Finding the biaxial strain in the (10-10) plane that sets the density of FeCu (WC type)

We ask at which biaxial strain in the (10-10) plane the density of FeCu (WC type) reaches 8.89 g/cm³, within 0.01 g/cm³. PBEsol calculations in Quantum ESPRESSO 7.5 answer this. Calculations are available only at -3, -2, -1 and 0 %.

A first run at 0 % yields 8.85 g/cm³. The value so far is too low. Since stretching a crystal usually lowers its density, the next run uses -2 %. It gives 9.00 g/cm³. A straight line through the last two runs reaches the target at about -0.5 %. The nearest available setting is -1 %. It gives 8.92 g/cm³. Between the neighbouring settings -1 % and 0 %, the result passes through the target of 8.89 g/cm³. Neither setting is within the tolerance. The nearest result is 8.92 g/cm³ at -1 %. By linear interpolation, the target would be reached at about -0.6 %.